How the density of Si4GeC5 (I-4m2) depends on strain along [110] under uniaxial stress

At what strain along [110] under uniaxial stress does the density of Si4GeC5 (I-4m2) come to 3.85 g/cm³, to within 0.01 g/cm³? I looked for it with PBEsol, run in the unnamed code. The runs are limited to -2.4, -1.2, 0, +1.2 and +2.4 %.

I started at 0 %. That gives 3.83 g/cm³. The current value is too low. The relevant fact here is that stretching a crystal usually lowers its density. Following it, the next setting is -2.4 %. That run gives 3.87 g/cm³. Drawing a straight line through the last two points puts the target near -1.2 %. The nearest setting I can use is -1.2 %. It gives 3.85 g/cm³. That is within the tolerance, so the search stops here.